## Screening crystals that contain selenium for a given net spin moment per atom

Using LDA in Quantum ESPRESSO, we calculate the net spin moment per atom of 9 crystals that contain selenium one by one until a value of 0.63 μB, within 0.03 μB, is found.

The following table lists the density of states near the Fermi level of the candidates, taken from earlier calculations.

| candidate | DOS within 0.2 eV of the Fermi level (states/eV per atom) |
|---|---|
| MnHgTeSe (R-3m) | 0.544 |
| CrCuSe2 (R3m) | 0.276 |
| MnCdTeSe (R-3m) | 0.473 |
| FeNiSe2 (P-4m2) | 0.971 |
| MnFeSe2 (P-4m2) | 0.884 |
| VSe2 (CdI2 type) | 0.752 |
| FeHSe2 (Pnnm) | 0.557 |
| Cr2TeSe (P4mm) | 0.958 |
| Li2CrSe2 (P-4m2) | 0.398 |

Earlier results for crystals that contain selenium show that those with a higher density of states near the Fermi level mostly have a smaller net spin moment per atom. This guides the choice of candidates.

We start with MnCdTeSe, which gives 0.83 μB. This is above the target, so a crystal with a higher density of states near the Fermi level is next: FeHSe2, with 0.557 states/eV per atom. It gives 0.18 μB. From the last two results, a linear estimate suggests a density of states near the Fermi level of about 0.499 states/eV per atom. Among the remaining crystals, MnHgTeSe (0.544 states/eV per atom) is closest, and its value is 0.61 μB. It is the crystal that was looked for, and the search ends here.